Among 13 crystals of space group R3m that contain sulfur, we are looking for one whose maximum zone-centre phonon frequency without LO shift is 366.50 cm⁻¹, to within 4.00 cm⁻¹. Each candidate is calculated in turn with PET-OMAD-S in UPET.

Here is the mean atomic mass of each candidate, known before the search begins.

```
candidate   mean atomic mass (u)
MgZn4S5                       45
Zn3CdSe3S                     72
ScNbCS                        45
ZnIn4P4S                      68
Mg4CdS5                       37
CuSbS2                        62
NaScTeS                       57
Ti4SeS7                       41
Mg2Zn3SeS4                    45
PtSn3SeS7                     71
Zn3Hg2SeS4                    80
ZnInPS                        61
Mg4TeSeS2                     46
```

For crystals of space group R3m that contain sulfur, earlier results point to an opposite trend: a higher mean atomic mass mostly means a lower maximum zone-centre phonon frequency without LO shift. That trend guides our choice. The first candidate is ZnInPS, and its maximum zone-centre phonon frequency without LO shift comes out at 338.30 cm⁻¹. We are too low, which points to a crystal with a lower mean atomic mass. With 57 u, NaScTeS fits, and it gives 293.74 cm⁻¹. NaScTeS did not behave as the rule of thumb suggested: its result moved away from the target. So the mean atomic mass is not the whole story, and we keep searching. We are too low, which points to a crystal with a lower mean atomic mass. With 41 u, Ti4SeS7 fits, and it gives 364.40 cm⁻¹. So this crystal is the one we were searching for, and we can stop here.